Target shear modulus within crystals of space group Pc that contain nitrogen

The search covers 12 crystals of space group Pc that contain nitrogen. Its aim is a shear modulus of 223 GPa, within 2 GPa. Each step is one calculation with PET-MAD-S 1.6 in UPET. The volume per atom of every candidate is known from earlier calculations. It is listed below.

```
candidate  volume per atom (Å³)
Zn2GeSnN4                 12.40
Zn2SiSnN4                 11.83
AlGaPN                    15.23
TaNbN2                    10.84
Mg2SiSnN4                 12.25
Nb2AsN                    15.34
AlGaAsN                   17.41
Zn2SiGeN4                 10.79
ZrWN2O2                   11.13
Mg2SiGeN4                 11.18
Ta2PN2Cl                  14.27
Mg2GeSnN4                 12.85
```

For crystals of space group Pc that contain nitrogen, the volume per atom and the shear modulus tend to move in opposite directions. A larger volume per atom usually means a lower shear modulus. The search uses this pattern.

For AlGaPN, the first candidate, the shear modulus is 64 GPa. The value is too low. The search moves to a smaller volume per atom. For TaNbN2, with 10.84 Å³, the result is 223 GPa. This crystal is the one that was looked for.